This part of the data set asks at which shear strain between [1-100] and [11-20] the mean nearest-neighbour distance of SnS2 (CdI2 type) reaches 2.571 Å, within 0.001 Å. The answer comes from calculations with rev-vdW-DF2 in VASP. Within this data set, results can only be looked up at 0, +1.2, +2.4 and +3.6 %.

At +1.2 %, the first calculation gives 2.586 Å. That is too high, but one result alone does not tell which way to move. So the next run is at 0 %, which gives 2.595 Å. From a straight line through the last two points, the target lies at about +3.2 %. The run at +3.6 %, which is closest to that, gives 2.570 Å. This is within the tolerance, and the search ends after three runs.

All runs from this section appear in the table that follows, listed in the order they were made.

```
strain (%)	mean nearest-neighbour distance (Å)
1.2	2.586
0	2.595
3.6	2.570
```